Calculations with rev-vdW-DF2 in CP2K 2026.2 were used to find the share of Se replaced by S at which TlSe (I4/mcm) has a mean nearest-neighbour distance of 2.8720 Å, within 0.0060 Å. Only the settings 0, 25, 50, 75 and 100 % can be computed.

At 50 %, the first calculation gave 2.8501 Å. Since one run alone gives no direction and the value was too low, a second run followed at 25 %. It yielded 2.8748 Å.

This meets the tolerance. In total, the search required two runs. Between the runs, the value of 2.8720 Å would be reached at roughly 27.8 %.